**Tuning the electronic permittivity of LiZnP (half-Heusler) by biaxial strain in the (001) plane**

We want to find the biaxial strain in the (001) plane at which LiZnP (half-Heusler) has an electronic permittivity of 9.95, within 0.01. The runs are done with PBEsol, using VASP. It is worth stating the constraint explicitly: the only settings available for runs are -2, -1, 0, +1 and +2 %.

The first calculation is done at −1 %. It gives 9.93. The result lies below the target, and one run alone does not tell us the direction. At −2 % we get 9.89. We moved further from the target with that step. At 0 %, on the opposite side, the result is 9.99. So the search stops short. The results for −1 % and 0 %, which are adjacent settings, bracket the target of 9.95, but neither is close enough. Of the two, −1 % comes nearer, at 9.93. Drawing a straight line between them, the target would be reached at about −0.7 %.

The table below lists every run described above, in the order in which they were made.

```
strain (%)  electronic relative permittivity
−1                                      9.93
−2                                      9.89
0                                       9.99
```